The task is to find, among 10 crystals of two elements, one whose Debye temperature is 526.49 K, within 20.00 K. Candidates are calculated one after another with r2SCAN in the unnamed code. The mean atomic masses of all candidates are available beforehand and listed here:

```json
[
  {"candidate": "IrO2", "structure": "I4_1/amd", "mean atomic mass (u)": 75},
  {"candidate": "ZrAl3", "structure": "Cu3Au type", "mean atomic mass (u)": 43},
  {"candidate": "Si3Sn", "structure": "C2/m", "mean atomic mass (u)": 51},
  {"candidate": "Ru2W", "structure": "P-3m1", "mean atomic mass (u)": 129},
  {"candidate": "LaSb", "structure": "rock salt", "mean atomic mass (u)": 130},
  {"candidate": "RuS2", "structure": "Pa-3", "mean atomic mass (u)": 55},
  {"candidate": "Ga2Pt", "structure": "antifluorite", "mean atomic mass (u)": 112},
  {"candidate": "CO2", "structure": "I-42d", "mean atomic mass (u)": 15},
  {"candidate": "SiGe", "structure": "zinc blende", "mean atomic mass (u)": 50},
  {"candidate": "TaB", "structure": "rock salt", "mean atomic mass (u)": 96}
]
```

The choice is guided by earlier results for crystals of two elements, where a higher mean atomic mass mostly went along with a lower Debye temperature.

Candidate one: CO2. Result: 1089.17 K. The last value is too high. A higher mean atomic mass points to TaB, at 96 u, which gives 514.72 K. The result is close enough to 526.49 K, so we have found the crystal we were after.